Selecting from crystals that contain aluminium by volume per atom

Aim of this series: pick out, from 13 crystals that contain aluminium, a crystal with a volume per atom of 16.799 Å³ within 0.600 Å³, calculating one candidate at a time with r2SCAN in VASP 6.6.1.

Known beforehand, the mean atomic mass of each candidate is listed below.

```
candidate    structure  mean atomic mass (u)
Mg2AlPd          F-43m                 45.50
Ti3TaAl2C2        P3m1                 50.32
Al3InN4           Amm2                 31.47
AlB2N3              Cc                 15.10
Al5Ga3Au4        P-43m                 94.33
AlGaBiN           Pmm2                 79.92
LaScAl2O6        I-42m                 33.38
AlAg              Pmma                 67.43
Al2CdSe4           I-4                 68.89
AlGa2Ag3S6        P31c                 56.87
Zn2AlGa3O8        R-3m                 35.35
ScAlSi2O7           C2                 21.83
AlGa3Ag4Te8         C2                105.53
```

Guide for the choice: in earlier results for crystals that contain aluminium, those with a higher mean atomic mass mostly also had a larger volume per atom.

The first crystal calculated was Al5Ga3Au4, with a result of 18.203 Å³. The last result was above the target. Next was AlGaBiN, chosen for its lower mean atomic mass of 79.92 u, and it gave 19.494 Å³. Contrary to the guide, AlGaBiN gave a result further from the target, which showed that the mean atomic mass was not all that counted. Search continued. Result too high. Moved to a lower mean atomic mass with Al2CdSe4 (68.89 u): 26.046 Å³. Al2CdSe4 went the wrong way, against the rule of thumb. The mean atomic mass evidently did not decide the result alone. Continued. To bring the value down toward the target, a lower mean atomic mass was tried: Al3InN4, at 31.47 u, which gave 11.627 Å³. The last two results, joined by a straight line, placed the target near a mean atomic mass of 44.89 u. The nearest candidate left, Mg2AlPd at 45.50 u, was run next and gave 16.433 Å³. The value fell within the tolerance, so the search ended with this crystal.